**Tuning the mean nearest-neighbour distance of GaN (rock salt) by biaxial strain in the (110) plane**

Looking for the biaxial strain in the (110) plane that gives GaN (rock salt) a mean nearest-neighbour distance of 2.102 Å (within 0.002 Å). Using N12 in VASP 6.6.1. Settings are limited to -1.5, -0.75, 0, +0.75 and +1.5 %. Other values cannot be run.

Started at 0 %. Result: 2.097 Å.

The result is too low. From physics, stretching a crystal usually moves its atoms apart. So the search goes to +0.75 %. It gives 2.101 Å.

Close enough to 2.102 Å. Search done after two runs.